**Finding the biaxial strain in the (110) plane that gives Ni2B (I4/mcm) the wanted volume per atom**

We searched for the biaxial strain in the (110) plane that brings the volume per atom of Ni2B (I4/mcm) to 8.90 Å³ within 0.02 Å³, calculating each setting with PBE in VASP 6.6.1. Calculations are available only at -1, 0, +1 and +2 %, so the answer is limited to these settings.

The first run, at 0 %, gives 8.79 Å³. The value so far is too low, and since stretching a crystal usually gives it more volume, the next run moved to +1 %, which gave 8.90 Å³. With this the target of 8.90 Å³ is met within the tolerance, and the search is complete.